Among 12 crystals that contain sulfur, one with a band gap of 2.688 eV (tolerance 0.090 eV) is sought. Each candidate is calculated in turn with PBEsol0 in VASP. The geometries come from an earlier relaxation with r2SCAN. Known mean atomic mass of each candidate:

<table>
<tr><th>candidate</th><th>structure</th><th>mean atomic mass (u)</th></tr>
<tr><td>Cd4Hg2Se3S3</td><td>P3m1</td><td>98.7</td></tr>
<tr><td>Mg4Se3S</td><td>P-43m</td><td>45.8</td></tr>
<tr><td>ZnS</td><td>wurtzite</td><td>48.7</td></tr>
<tr><td>AlAg2BS4</td><td>I-4</td><td>47.7</td></tr>
<tr><td>Zn2Cd4Se3S3</td><td>P3m1</td><td>76.1</td></tr>
<tr><td>Mn2Cd4Se3S3</td><td>P3m1</td><td>74.4</td></tr>
<tr><td>Cu2HgGeS4</td><td>I-42m</td><td>66.1</td></tr>
<tr><td>Sc2TeS2</td><td>Immm</td><td>56.3</td></tr>
<tr><td>Be4Se3S</td><td>P-43m</td><td>38.1</td></tr>
<tr><td>ZnS</td><td>R3m</td><td>48.7</td></tr>
<tr><td>ZrGeSn2Se4S4</td><td>C2</td><td>70.4</td></tr>
<tr><td>Mg2Cd4Se3S3</td><td>P3m1</td><td>69.3</td></tr>
</table>

For crystals that contain sulfur, earlier results link a higher mean atomic mass mostly to a smaller band gap. The next candidate is picked accordingly.

Start with ZnS (R3m): 3.874 eV.

Too high, hence Mg2Cd4Se3S3, with mean atomic mass 69.3 u, which is higher. It gives 2.644 eV.

This is the crystal sought. The search took two runs.